The target is a density of 4.98 g/cm³ for Mg2CdFeO4 (P4/mmm), to within 0.02 g/cm³. Runs with SevenNet-l3i5 in SevenNet at different values of the pressure are used to locate it. Only the settings 0, 2.5, 5, 7.5 and 10 GPa were available for the runs.

Starting at 2.5 GPa, we obtain 4.87 g/cm³. With the value too low, the choice of the next setting follows from the fact that pressure raises the density. Accordingly, 7.5 GPa is tried next, and it yields 5.08 g/cm³. A straight line through the last two runs reaches the target at about 5.1 GPa. The nearest available setting is 5 GPa, which gives 4.98 g/cm³. The result is close enough to the target of 4.98 g/cm³, and the search stops after three runs.